**SnO2 (rutile): search over thickness of a film with (100) faces for a target minimum direct gap**

The question was at which thickness of a film with (100) faces the minimum direct gap of SnO2 (rutile) came to 1.9 eV, within 0.1 eV. This was answered by PBEsol calculations in VASP. Before these runs, the structures had been relaxed using PBE. Settings available for the runs: 4.8, 7.2, 9.7 and 12.1 Å. Nothing in between could be run.

First run at 12.1 Å: 1.3 eV.

The result of the first run, made at an end of the range of settings, was too low. That left only the settings on one side. 7.2 Å was tried next and gave 1.6 eV.

The change went toward the target but did not reach it. A run further on, at 4.8 Å, gave 1.9 eV.

That met the target within the tolerance. The search was closed after three runs.